Here the question is which crystal among 13 crystals of space group C2/m reaches a density of states near the Fermi level of 0.238 states/eV per atom, within 0.020 states/eV per atom. We calculate the density of states near the Fermi level candidate by candidate with r2SCAN+SOC in the unnamed plane-wave code. Before these calculations, all structures were relaxed with a different method, r2SCAN. For each candidate we already know the mean atomic mass, as listed below.

```
candidate  mean atomic mass (u)
Ti2SiGe                   49.11
Rh2Ru5                   101.60
Nb2Mo3                    94.73
HfTiMo2C4                 58.29
WGeSn                    125.06
TaW2Si6                   79.68
TiWGe                    101.45
WMo                      139.90
Ta2Br                    147.27
W2MoSi6                   70.24
Ta2Cl                    132.45
MoAs2                     81.93
Ta2Nb3N5                  71.07
```

Earlier results for crystals of space group C2/m show that those with a higher mean atomic mass mostly have a higher density of states near the Fermi level, and we use this to guide the choice of candidates. The calculation for Ta2Br, our first candidate, yields 0.763 states/eV per atom. The result lies above the target. Following the rule of thumb, we pick a crystal whose mean atomic mass is lower, namely TaW2Si6 (79.68 u), and obtain 0.227 states/eV per atom. That makes this crystal the one sought, and no further candidates need to be checked.